To find the pressure that gives HfSnO4 (P4/mmm) a lattice parameter a of 3.5147 Å (within 0.0030 Å), I ran SIESTA 5.4.2 with LDA at several settings. We can only run it at 0, 4, 8 and 12 GPa.

First I tried 0 GPa. The result was 3.5679 Å. We are too high at this point. It is known that pressure usually shortens the lattice parameters. That points to 8 GPa, which gives 3.5317 Å. A straight line through the two latest results hits the target near 11.8 GPa. The nearest setting is 12 GPa, and there the result was 3.5159 Å. This lies within the tolerance of the target. The search took three runs.